Using PET-MAD-S 1.6+D3(BJ) in UPET, I calculate the maximum zone-centre phonon frequency without LO shift of 14 crystals of space group R-3m one by one until one comes to 481.2 cm⁻¹, within 30.0 cm⁻¹. Before starting, I list the volume per atom of the candidates, which earlier calculations have already provided.

\begin{tabular}{lr}
\hline
candidate & volume per atom (Å³) \\
\hline
Li2TiWF12 & 15.30 \\
Sb2Te2Se & 31.07 \\
NaPF4 & 11.76 \\
SrPbI2F2 & 28.64 \\
As2S3 & 20.29 \\
K4HgAs2 & 37.00 \\
B6Sb & 10.14 \\
LiAsBr4 & 23.93 \\
Zr3Si3N8 & 10.79 \\
Hf3Si3N8 & 10.59 \\
Si3Ge3N8 & 8.90 \\
CsYF4 & 18.16 \\
MgGeN2 & 9.23 \\
K4CdAs2 & 37.34 \\
\hline
\end{tabular}

Among crystals of space group R-3m, earlier results show that a larger volume per atom mostly comes with a lower maximum zone-centre phonon frequency without LO shift. So I use the volume per atom to decide which candidate to try.

My first calculation is for B6Sb, which gives 1008.2 cm⁻¹. I need a lower value, so I go to a crystal with a larger volume per atom. For SrPbI2F2, with 28.64 Å³, I get 241.3 cm⁻¹. The last two results, joined by a straight line, point to a volume per atom of about 22.85 Å³. I pick LiAsBr4, the nearest remaining candidate with 23.93 Å³, which gives 266.3 cm⁻¹. Since the value is too low, I move to CsYF4, whose volume per atom is smaller at 18.16 Å³. The result is 472.1 cm⁻¹. That fits 481.2 cm⁻¹ within the tolerance, and the search ends after four runs.